# Finding the strain along [001] under uniaxial stress that gives TiTaMo4 (Amm2) the wanted volume per atom

So here's the problem: for TiTaMo4 (Amm2), what strain along [001] under uniaxial stress gives a volume per atom of 16.24 Å³, to within 0.01 Å³? We'll work it out with PBE calculations in the unnamed code. Runs exist for 0, +0.8, +1.6 and +2.4 %. Those are the only settings we can pick from.

We start at 0 % and get 16.15 Å³. The value so far is too low. We know that stretching a crystal usually gives it more volume, so the next setting should lie on the side that corrects this. That points to +0.8 %, which gives 16.20 Å³.

If we draw a straight line through the last two runs, it reaches the target at about +1.44 %. The nearest setting we can use is +1.6 %, and that gives 16.24 Å³. That is within the tolerance, so the search ends here, after three runs.